An effective hole mass of 0.245 mₑ is wanted, within 0.040 mₑ. The candidates are 13 crystals of four elements. Each is calculated in turn, with r2SCAN+D3(BJ) in the unnamed plane-wave code. Earlier calculations give the following values of minimum direct gap for the candidates.

| candidate | structure | minimum direct gap (eV) |
|---|---|---|
| La2MgHfO6 | R-3 | 5.0 |
| W2Mo3Se7S3 | Cm | 1.6 |
| ScZn3InO6 | R3m | 1.9 |
| Zr2Hf3Se7S3 | P3m1 | 1.3 |
| ScGaAu2S4 | P-3m1 | 1.3 |
| MgSi2GeO7 | C2 | 5.2 |
| Zn5CdTe5Se | P3m1 | 0.9 |
| Mo3TeSeS4 | Cm | 1.5 |
| InB5P3N3 | Amm2 | 0.7 |
| H4SeCN2 | Pnma | 3.3 |
| LuYSe2F2 | R-3m | 3.1 |
| Ga3In3Te4Se2 | Cm | 0.9 |
| GeSn2Se5S | Cm | 0.8 |

For crystals of four elements, earlier results indicate that minimum direct gap and effective hole mass mostly rise together. The candidates are chosen with this in mind.

1. The first candidate is ScZn3InO6. Its effective hole mass comes out as 1.134 mₑ.
2. This is too high. So a crystal with a smaller minimum direct gap is taken next: InB5P3N3, with 0.7 eV. It gives 0.188 mₑ.
3. The target is placed at a minimum direct gap of about 0.8 eV by a straight line. The nearest candidate left is GeSn2Se5S, with 0.8 eV. It gives 0.821 mₑ.

Among the untried candidates, none has a minimum direct gap between 0.7 eV and 0.8 eV. This interval is where the wanted crystal is expected, given the results so far and the search rule. The search is therefore ended without a hit. The closest value was 0.188 mₑ, for InB5P3N3.